## TaAs (WC type): adjusting biaxial strain in the (0001) plane to reach a chosen mean nearest-neighbour distance

We determine the biaxial strain in the (0001) plane for which the mean nearest-neighbour distance of TaAs (WC type) equals 2.620 Å within 0.002 Å, and we do so by running PET-MAD-S 1.6 calculations in UPET. The calculations are possible at -3, -1.5, 0, +1.5 and +3 % and at no other setting.

The search starts at +3 %, where the result is 2.645 Å.

The current value is too high, and stretching a crystal usually moves its atoms apart. The next setting is therefore 0 %. It returns 2.621 Å.

This meets the target of 2.620 Å within the tolerance, and the search finishes after two runs.